Here the search is over 13 crystals that contain carbon for a minimum direct gap of 1.8 eV, allowing 0.2 eV. The calculations are done one at a time with G0W0@PBEsol in VASP 6.6.1. The atomic positions and cell shapes were taken from a prior PBE relaxation.

The table below lists the mean atomic mass of each candidate, which is known in advance.

\begin{tabular}{lrr}
\hline
candidate & structure & mean atomic mass (u) \\
\hline
SiPbC2 & P3m1 & 65 \\
Si5SnC6 & R3 & 28 \\
SiC & wurtzite & 20 \\
GeC7 & P-43m & 20 \\
Si3PbC4 & P3m1 & 42 \\
SnC7 & P-43m & 25 \\
LiC & Immm & 9 \\
Cs2PtC2 & P-3m1 & 97 \\
NbTlC2 & P6\_3mc & 80 \\
Si3CO8 & Cmmm & 19 \\
SiC & zinc blende & 20 \\
MgAl2C2 & P-3m1 & 20 \\
Si3SnC4 & P3m1 & 31 \\
\hline
\end{tabular}

Earlier results for crystals that contain carbon suggest that a higher mean atomic mass usually goes with a smaller minimum direct gap, and we use that to guide the choice.

Starting with SnC7, the calculated minimum direct gap is 2.4 eV.

That is too high, so the next candidate should have a higher mean atomic mass: Si3SnC4, with 31 u. It gives 3.4 eV.

With Si3SnC4 the value went the wrong way, contrary to the expected trend. The mean atomic mass clearly does not determine everything. Since the result is too high, I moved to a crystal with a higher mean atomic mass, namely Si3PbC4 (42 u), which gives 1.8 eV.

This crystal matches the target within tolerance, which ends the search.